# CsCl (CsCl type): the biaxial strain in the (001) plane needed for a wanted electronic permittivity

I search for the biaxial strain in the (001) plane that brings the electronic permittivity of CsCl (CsCl type) to 3.000 ± 0.005, calculating with PBEsol in VASP 6.6.1. Runs are available at -1.5, -0.75, 0, +0.75 and +1.5 % and at no other settings.

I start at 0 % and obtain 2.974.

The value falls short of the target. With only one run I cannot tell which way to go, so I try +0.75 %, which gives 2.951.

Fitting a straight line to the last two runs, I expect the target near -0.85 %. The run at -0.75 %, the nearest option, gives 2.997.

That is within the tolerance, so the search ends here.